**Searching crystals that contain sodium for a wanted formation energy**

Which of 15 crystals that contain sodium has a formation energy of -1.60 eV/atom, within 0.07 eV/atom? We calculate the formation energy for one candidate at a time with MACE-MPA-0 in MACE 0.3.16.

Earlier calculations give the mean nearest-neighbour distance of each candidate, as listed below.

| candidate | mean nearest-neighbour distance (Å) |
|---|---|
| Na2GeSnO4 (P-6m2) | 2.1423 |
| BaNa2SnO4 (P-6m2) | 2.2115 |
| Na3LiNb4N8 (R-3m) | 2.2177 |
| NaAg3Ge2S6 (P1) | 2.3491 |
| Ba2Na3LaO6 (P4/mmm) | 2.3051 |
| NaHO (Pbcm) | 1.4469 |
| NaBi3 (Cu3Au type) | 3.5093 |
| Na5InSe2S2 (P2_1) | 2.6970 |
| Cs2Na2Sb2O5 (Cm) | 2.1917 |
| Na2TaNbO6 (Pm) | 2.0498 |
| Na3CuBr4 (P-43m) | 2.6419 |
| NaS4I (I4_1/amd) | 2.3675 |
| NaZnN (half-Heusler) | 2.3239 |
| NaCrS2 (P-3m1) | 2.5494 |
| Na2TeO3 (P-3) | 2.0823 |

Earlier work on crystals that contain sodium suggests a helpful rule for them: where the mean nearest-neighbour distance is larger, the formation energy is mostly higher as well. This guides the choice.

We begin with Na3LiNb4N8, whose formation energy comes out as -0.80 eV/atom.

That is too high, so we turn to a crystal with a smaller mean nearest-neighbour distance: Na2TaNbO6, whose mean nearest-neighbour distance is 2.0498 Å. It gives -2.68 eV/atom.

A linear estimate from the last two results points to a mean nearest-neighbour distance near 2.1463 Å. The nearest remaining candidate is Na2GeSnO4, at 2.1423 Å, which yields -1.42 eV/atom.

Since the result is above the target, the next candidate should have a smaller mean nearest-neighbour distance. We pick Na2TeO3 (2.0823 Å), which gives -1.61 eV/atom.

That settles it: this is the crystal the search set out to find.